### Finding the biaxial strain in the (010) plane at which CoNiPt2 (Cmmm) reaches a target maximum atomic spin moment

At what biaxial strain in the (010) plane is the maximum atomic spin moment of CoNiPt2 (Cmmm) 1.83 μB, to within 0.01 μB? We find out with vdW-DF-cx calculations in SIESTA 5.4.2. All structures were relaxed with PBEsol before these calculations. Runs are possible only at -2, -1, 0, +1 and +2 %.

The first try uses 0 % and yields 1.78 μB. That is too low. One run does not show which way to go, so a second run follows at -2 %. It gives 1.74 μB. A straight line through the last two results puts the target at roughly +2.5 %. At +2 %, the nearest setting available, the value is 1.83 μB. That is within the tolerance. The search ends after three runs.